The minimum direct gap of Ge2CO2 (I-4m2) should come to 1.587 eV, give or take 0.008 eV. We vary the biaxial strain in the (001) plane and compute the minimum direct gap with PBE+D3(BJ) in ABINIT 10.8.3. Calculations exist for -3, -2, -1 and 0 % and for no other settings.

The first run, at 0 %, gives 1.469 eV. After a first run at the end of the range that came out too low, only one direction is left. -1 % gives 1.534 eV. A straight line through the last two points gives about -1.8 %. The nearest available setting is -2 %. It yields 1.591 eV. This lies within the tolerance of the target. The search took three runs.